A screen of crystals with the wurtzite structure for a chosen longitudinal speed of sound

This search covered 12 crystals with the wurtzite structure and sought a longitudinal speed of sound of 2.278 km/s, within 0.200 km/s. Each candidate was calculated individually with PET-OMAD-S using UPET. Earlier calculations had provided the mean nearest-neighbour distance for every candidate, as summarised in the following table.

\begin{tabular}{lr}
\hline
candidate & mean nearest-neighbour distance (Å) \\
\hline
CuI & 2.5741 \\
SiC & 1.8839 \\
SiSn & 2.5910 \\
HfN & 2.0904 \\
BeS & 2.0952 \\
CdO & 2.1864 \\
LiI & 2.7413 \\
CuBr & 2.4113 \\
AlAs & 2.4563 \\
InP & 2.5442 \\
GaSb & 2.6425 \\
InAs & 2.6365 \\
\hline
\end{tabular}

Candidates were chosen according to earlier findings for crystals with the wurtzite structure, in which a larger mean nearest-neighbour distance mostly accompanied a lower longitudinal speed of sound.

For InAs, calculated first, the longitudinal speed of sound came out as 3.901 km/s. Since the value exceeded the target, the next candidate was chosen with a larger mean nearest-neighbour distance. The calculation for LiI (2.7413 Å) yielded 2.343 km/s. The result met the target of 2.278 km/s within the tolerance, and this crystal was taken as the one sought.